## Finding the biaxial strain in the (10-10) plane that gives FeNiTe2 (P-3m1) a chosen mean nearest-neighbour distance

For FeNiTe2 (P-3m1), the question is which biaxial strain in the (10-10) plane brings the mean nearest-neighbour distance to 2.523 Å within 0.005 Å. Calculations with PBEsol in GPAW were used to find out. Because the available runs cover just -4.5, -3, -1.5 and 0 %, the question can only be answered to the resolution of these settings.

The first run, at 0 %, gives 2.576 Å. It is known that stretching a crystal usually moves its atoms apart. As the result up to this point was too high, this pointed towards -3 %, which gave 2.532 Å. The last step went the right way but not far enough, so the next run was further on, at -4.5 %. It gives 2.506 Å. None of the available settings met the tolerance. The target, 2.523 Å, lies between the results for -4.5 % and -3 %, two neighbouring settings, and -3 % comes closest with 2.532 Å. Drawing a straight line between the two results gives an estimate of about -3.5 % for the target.